**Screening crystals that contain lithium for a specified Debye temperature**

Which of these 11 crystals that contain lithium reaches a Debye temperature of 270.88 K, within 5.00 K? Candidates are calculated singly with PET-OMAD-S in UPET 0.3.1.

Start from volume per atom, known for each candidate from earlier calculations.

| candidate | structure | volume per atom (Å³) |
|---|---|---|
| Na7LiS4 | P-43m | 22.1 |
| LiZn | Fd-3m | 13.9 |
| NaLiS | half-Heusler | 19.4 |
| KLiO | I4/mmm | 19.5 |
| Li4Al4SiGe3 | P-43m | 17.5 |
| Li2CuSb | P6_3/mmc | 17.7 |
| NaLi5 | P-62m | 22.9 |
| LiCdSn | P6_3/mmc | 21.8 |
| NaLiTe | P4/nmm | 24.4 |
| LiPd | WC type | 13.5 |
| LiGa | Fd-3m | 14.6 |

Earlier results for crystals that contain lithium show volume per atom and Debye temperature mostly moving in opposite directions: a larger volume per atom, a lower Debye temperature. The next candidate is chosen accordingly.

Candidate 1 is Li2CuSb, which gives 317.44 K. The result is above the target, so we move to a larger volume per atom and take KLiO, at 19.5 Å³. Result: 274.20 K. This crystal meets the tolerance and ends the search.